This memo sets out a search among 14 crystals of space group Pnma for a volume per atom of 13.60 Å³ within 0.60 Å³, calculating one candidate at a time with PET-OMat-S in UPET 0.3.1. For guidance, the mean atomic mass of each candidate, already known, is tabulated below.

```
candidate,mean atomic mass (u)
NiAgP,66
ZrPbS3,79
VS,42
CaMgSi,31
PbCl2,93
CoP,45
YbH2,58
TiRuSi,59
ZrRuP,74
TaTlS3,96
Bi2S3,103
LiNiP,32
HfPdSi,104
MnCoP,48
```

In crystals of space group Pnma, earlier calculations show the volume per atom tending to be larger when the mean atomic mass is higher. Candidates are chosen with this in mind.

We began with LiNiP, which gives 12.43 Å³.

This is below the target, so a crystal with a higher mean atomic mass was chosen next: VS, whose mean atomic mass is 42 u. It gives 13.58 Å³.

VS gives 13.58 Å³, which satisfies the target. In total, two runs were needed.